### The ionisation energy across films with (100) faces: locating a target value

For 12 films with (100) faces, the ionisation energy is computed candidate by candidate with vdW-DF-cx in SIESTA 5.4.2 until one reaches 4.55 eV within 0.20 eV. Crystal structures were relaxed beforehand with PBEsol.

Earlier calculations give the band gap of each candidate:

| candidate | crystal structure | film | band gap (eV) |
|---|---|---|---|
| HfO2(100) | P4_2/nmc | 7.1 Å | 3.699 |
| Ga3AsP2(100) | Cmc2_1 | 5.8 Å | 0.994 |
| LiAgSe(100) | P2_1 | 12.3 Å | 1.437 |
| TaPO5(100) | P4/nmm | 9.7 Å | 2.469 |
| NaZnAs(100) | P4/nmm | 4.1 Å | 0.692 |
| ZrO2(100) | Pca2_1 | 5.3 Å | 3.726 |
| Zn4CdSe5(100) | I-4m2 | 6.1 Å | 1.990 |
| NaNiO2(100) | C2/m | 5.0 Å | 0.231 |
| La2Si3N4O3(100) | P-42_1m | 11.7 Å | 1.925 |
| SnPb4Se5(100) | I4/mmm | 8.6 Å | 0.808 |
| NbAlO4(100) | C2/m | 17.4 Å | 3.118 |
| Sr4BiSb(100) | I4mm | 5.0 Å | 0.268 |

For films with (100) faces, a higher ionisation energy is mostly found together with a larger band gap, according to earlier results. Candidates are chosen accordingly.

The first candidate, NaZnAs(100), gives an ionisation energy of 3.15 eV.

The last value lies below the target. Moving to a larger band gap, LiAgSe(100) (1.437 eV) is calculated, and 5.01 eV is obtained.

The last two points, taken as linear, give a band gap of about 1.253 eV for the target. The nearest remaining candidate, Ga3AsP2(100) with 0.994 eV, gives 5.41 eV.

For Ga3AsP2(100), the deviation from the target increased against expectation. Band gap alone does not determine the outcome. Since the result is too high, the next candidate has a smaller band gap. SnPb4Se5(100), with 0.808 eV, gives 4.49 eV.

The crystal therefore matches the target of 4.55 eV within tolerance, after four runs.